Which of 12 crystals that contain bromine has an effective electron mass of 0.12 mₑ, within 0.03 mₑ? To answer this, I calculated the effective electron mass of one candidate after another with PBEsol in Quantum ESPRESSO. The table below gives the band gap of every candidate, taken from earlier calculations.

```
candidate,band gap (eV)
Cu4Br3Cl (P-43m),0.451
Y2Br3N (Ibam),2.739
Cu4BrCl3 (P-43m),0.527
K3AgBr4 (Pm-3m),1.339
NaBr (rock salt),4.059
NaAgBrF (R3m),1.143
RbTlBr4 (P2_1/c),0.937
CsLi3Br4 (Pm-3m),2.951
Cs2NaYBr6 (Fm-3m),4.176
Cs2IBrO6 (Cm),3.079
CsRbGe2Br6 (Pm),2.991
Rb4BrCl3 (Pm-3m),4.656
```

To choose among the candidates, I relied on earlier results for crystals that contain bromine: in these, the effective electron mass is mostly larger where the band gap is larger.

The effective electron mass of Rb4BrCl3, the first candidate, is 0.40 mₑ. Because this is too high, I picked Cs2IBrO6 next, with a smaller band gap (3.079 eV). The calculation yields 0.67 mₑ. This does not follow the rule of thumb: Cs2IBrO6 lies further from the target. The band gap alone therefore does not decide the result, and I continued. To bring the result down, I turned to Cu4BrCl3, which has a smaller band gap of 0.527 eV. Its result is 0.18 mₑ. Since the result exceeds the target, the next candidate has a smaller band gap. I took Cu4Br3Cl (0.451 eV) and obtained 0.13 mₑ. With this result, the crystal meets the target value 0.12 mₑ, and no further candidates were needed.